Finding the pressure that gives FeCoSi4 (R-3m) a chosen volume per atom

At what pressure does the volume per atom of FeCoSi4 (R-3m) reach 12.9 Å³, to within 0.1 Å³? We answer this with calculations using rev-vdW-DF2 in CP2K. We can carry out runs at 0, 5, 10 and 15 GPa and at no other settings.

Our first calculation is made at 5 GPa. It gives 12.6 Å³.

So far the value is too low. Physics gives a clear hint here: pressure lowers the volume per atom. Following that hint, we move to 0 GPa and obtain 12.9 Å³.

This result lies within the tolerance, which completes the search.